Which of the crystals that contain sulfur had the wanted heat capacity at 300 K

We looked among 12 crystals that contain sulfur for one whose heat capacity at 300 K came to 21.40 J/(K·mol of atoms), within 0.20 J/(K·mol of atoms), calculating one candidate after another with PBEsol in VASP 6.6.1. Below are the candidates together with their volume per atom, as found in earlier calculations.

```
candidate         volume per atom (Å³)
HfS (WC type)                    16.59
Na8Se3S (Pm-3m)                  25.00
Li8TeS3 (Pm-3m)                  16.80
CsBiS2 (R-3m)                    29.67
ZnBeS2 (R3m)                     16.68
YTaS4 (P2/c)                     21.06
IrSbS (P2_13)                    18.23
PbSnS2 (R-3m)                    24.67
TiS (WC type)                    14.32
CdHg3S4 (P-43m)                  25.35
MgZn2TeS2 (P3m1)                 23.16
CdSO4 (I-4)                      17.76
```

For crystals that contain sulfur, earlier results suggested that a larger volume per atom usually meant a higher heat capacity at 300 K, so the search followed that lead.

1. The calculation for CdHg3S4, the first candidate, gave 23.41 J/(K·mol of atoms).
2. That was too high, so the next candidate had a smaller volume per atom: YTaS4, with 21.06 Å³. It gave 22.76 J/(K·mol of atoms).
3. With the result too high, the next pick was IrSbS, whose volume per atom was smaller at 18.23 Å³. It gave 22.74 J/(K·mol of atoms).
4. The value was too high, pointing to a smaller volume per atom. The next candidate, TiS with 14.32 Å³, gave 21.37 J/(K·mol of atoms).

This was the crystal in question, since its value lay within the tolerance of the target.